### Looking for a crystal with a chosen Fermi velocity among crystals of two elements

Among 12 crystals of two elements, I searched for the one whose Fermi velocity is 4.163 ×10⁵ m/s, with a tolerance of 0.200 ×10⁵ m/s. I calculated the Fermi velocity for each candidate in turn using PBEsol in VASP. The following table shows the volume per atom of the candidates, as known from earlier calculations.

| candidate | structure | volume per atom (Å³) |
|---|---|---|
| ThP | CsCl type | 21.62 |
| SrSi2 | CdI2 type | 22.78 |
| HfSi | NiAs type | 19.49 |
| ScSi | Cmcm | 17.66 |
| RhAs | NiAs type | 15.88 |
| InSn3 | Fm-3m | 26.35 |
| MnAl2 | P4/mmm | 15.59 |
| CrIr | P4/mmm | 12.73 |
| In2Pb | antifluorite | 31.76 |
| Fe3Ni | I4/mmm | 10.30 |
| AgPt | NiAs type | 15.62 |
| TaRe2 | I4/mmm | 15.54 |

For crystals of two elements, earlier results suggest that the Fermi velocity is mostly higher when the volume per atom is larger. I used this rule to pick candidates.

1. I started with HfSi, which gave 4.464 ×10⁵ m/s.
2. Since the result was above the target, I moved to a smaller volume per atom and tried ScSi (17.66 Å³), which gave 4.307 ×10⁵ m/s.

I took this crystal as the answer, having made two runs.